This memo tracks a search: for SnSe2 (CdI2 type), what number of layers brings the ionisation energy to 6.24 eV within 0.01 eV? Each run uses r2SCAN+rVV10 in VASP. The geometries were taken as relaxed with PBE+D3(BJ), a different method from the one used for these results. Keep in mind that the calculations can only be done at 1, 2, 3 and 5 layers.

Our first run is at 2 layers. It comes out at 6.27 eV. That is too high, and one run does not show which way to move, so the second run goes at 1 layer. It gives 6.29 eV. The last step went the wrong way, so the next run is on the other side, at 3 layers. It gives 6.24 eV. Good enough: it is inside the tolerance band around 6.24 eV, so no further runs are needed.